# Biaxial strain in the (110) plane as a control on the band gap of SrF2 (fluorite)

We want the band gap of SrF2 (fluorite) at 6.809 eV, within 0.010 eV. Calculations with PBEsol in Quantum ESPRESSO tell us which biaxial strain in the (110) plane achieves this. Runs are available at -1.6, -0.8, 0, +0.8 and +1.6 % and at no other setting, so the answer must be one of these.

Our first setting is 0 %. It gives 6.894 eV. Too high. With only one run we lack a direction, so we calculate at −0.8 % and find 6.918 eV. This step takes us further from the target, so we try +1.6 % on the opposite side. It gives 6.769 eV. If we draw a straight line through the last two results, it hits the target near +0.96 %. At +0.8 %, the nearest setting, we obtain 6.832 eV. We find no setting within the tolerance. The results for +0.8 % and +1.6 % enclose the target, 6.809 eV, and +0.8 % lies closest at 6.832 eV. Drawing a straight line between the two, we estimate the target at about +1.09 %.